At which biaxial strain in the (0001) plane does the minimum direct gap of GaSe (P6_3mc) come to 0.941 eV, within 0.060 eV? Calculations with HSE06@PBE, carried out in GPAW, are used to answer this. All calculations use crystal structures that had previously been relaxed with PBE+D3(BJ). A run may be performed at each of the settings -2.4, -1.2, 0, +1.2 and +2.4 %, but at no other setting.

A first run is made at 0 %. It gives 1.554 eV. As the value exceeds the target and one point gives no direction, a second calculation is carried out at +1.2 %. It yields 1.245 eV. A straight line through the last two runs reaches the target at about +2.4 %. The nearest available setting is +2.4 %, which gives 0.949 eV. This lies within the tolerance of the target value, and no further runs are needed.

All of the runs discussed above appear in the following table, in chronological order.

| strain (%) | minimum direct gap (eV) |
|---|---|
| 0 | 1.554 |
| 1.2 | 1.245 |
| 2.4 | 0.949 |